The mean nearest-neighbour distance of TaMn2 (P6_3/mmc) is to reach 2.467 Å, within 0.003 Å, by choice of the biaxial strain in the (10-10) plane. Runs use MACE-MPA-0 in MACE. The settings open to calculation are -3, -2, -1 and 0 %, and no others.

First run at 0 %: 2.501 Å. The current value is too high. It is known that stretching a crystal usually moves its atoms apart. The next setting is therefore -1 %, giving 2.483 Å. A straight line through the last two runs reaches the target at about -1.9 %. The nearest available setting, -2 %, gives 2.466 Å. This meets the target within the tolerance. The search ends after three runs.